Calculations with PBE, run in Quantum ESPRESSO, are used to find the biaxial strain in the (100) plane that brings the density of NbAlO4 (C2/m) to 4.136 g/cm³, allowing 0.010 g/cm³ either way. Any answer has to come from a short list, since runs are available at 0, +1.5, +3 and +4.5 % and nowhere in between.

A first calculation at 0 % comes out at 4.212 g/cm³. Because stretching a crystal usually lowers its density, a value that is too high points towards +3 %. Running that setting yields 4.067 g/cm³. If the last two results are joined by a straight line, the target lies at about +1.6 %. The nearest setting available, +1.5 %, gives 4.141 g/cm³. That is within the tolerance, so the search stops here.